To find which of 10 crystals that contain fluorine reaches an electronic permittivity of 2.35 within 0.20, the candidates are calculated one after another with the unnamed code at the PBEsol level.

Previous calculations have established the band gap for each candidate, and the table that follows gathers these results.

```
candidate,band gap (eV)
Ca2BrF3 (R3m),4.6
NaLi3F4 (Pm-3m),7.8
RbKBi2F8 (P2/m),4.6
Cs3AlF6 (Fm-3m),6.5
La2HSe2F (P-6m2),1.6
LaY2H6F3 (R-3m),1.7
CaHfF6 (Fm-3m),7.5
BaZnF4 (Cmc2_1),4.6
Li4Cl3F (Pm-3m),5.7
Sr2Cu2SeSF2 (P4mm),1.5
```

Earlier results for crystals that contain fluorine point to a common trend: where the band gap is larger, the electronic permittivity is mostly lower. This relation guided the choice of candidates.

Beginning with BaZnF4, one obtains an electronic permittivity of 2.57. The value lies above the target, which points to a candidate whose band gap is larger. For Li4Cl3F, with 5.7 eV, the result is 2.84. The result for Li4Cl3F has moved away from the target, contrary to the rule of thumb, so the band gap is evidently not all that matters. Because the last value is too high, Cs3AlF6 is chosen next for its larger band gap of 6.5 eV, yielding 2.33. As this result meets the target within the tolerance, this crystal is the one being looked for, and the search was complete after three runs.